There are 8 crystals that contain osmium to choose from. The target is a volume per atom of 19.5 Å³, with a tolerance of 0.3 Å³. The candidates are calculated one after another with SevenNet-l3i5 in SevenNet 0.13.0.

The following table gives the mean atomic mass of each candidate, which is already known.

<table>
<tr><th>candidate</th><th>mean atomic mass (u)</th></tr>
<tr><td>Na2OsO4 (P-62m)</td><td>42.89</td></tr>
<tr><td>Ni2OsSi (Heusler)</td><td>83.93</td></tr>
<tr><td>FeOsSb3As (Pm)</td><td>114.38</td></tr>
<tr><td>CoOsSb4 (P2/m)</td><td>122.70</td></tr>
<tr><td>OsO2 (rutile)</td><td>74.08</td></tr>
<tr><td>OsS2 (Pnnm)</td><td>84.78</td></tr>
<tr><td>Ta2OsMo (Heusler)</td><td>162.02</td></tr>
<tr><td>Nb3Os (Pm-3n)</td><td>117.24</td></tr>
</table>

The choice of candidate follows earlier results. For crystals that contain osmium, the mean atomic mass and the volume per atom mostly rise together.

For the first run, I chose Na2OsO4. Its calculated volume per atom is 12.3 Å³. This is too low. The next choice is FeOsSb3As, which has a higher mean atomic mass of 114.38 u. Its result is 19.6 Å³. The result lies within the tolerance. This crystal is the answer, found after two runs.